We search 11 crystals that contain bromine for a density of 2.90 g/cm³, allowing 0.09 g/cm³ either way. One candidate at a time, the density is calculated with PET-OMat-S in UPET. Here is the mean atomic mass of each candidate, known before the search begins.

| candidate | structure | mean atomic mass (u) |
|---|---|---|
| Cs2Pb2Br3Cl3 | P-4m2 | 102.63 |
| ScAlBr6 | R-3 | 68.92 |
| Y2MgP2Br2 | R3m | 60.55 |
| CsSnIBrCl | P4/mmm | 98.77 |
| Cu5Br4F | I4/mmm | 65.63 |
| InTlBrCl | P4mm | 108.64 |
| La3MnBr3 | Pm-3m | 101.63 |
| Ca6As3Br2Cl | P31m | 55.04 |
| NaAgBrCl | R3m | 61.55 |
| Cs3HBr2 | P-6m2 | 93.26 |
| Cs2LiSbIBr5 | Cm | 92.09 |

Earlier results show that, for crystals that contain bromine, the density is mostly higher where the mean atomic mass is higher. This is the rule we use to pick candidates.

First up is NaAgBrCl. Its density is 4.18 g/cm³. The result is above the target. We therefore move to a lower mean atomic mass and try Ca6As3Br2Cl (55.04 u), which gives 2.89 g/cm³. So this crystal is the one we were searching for, and we can stop here.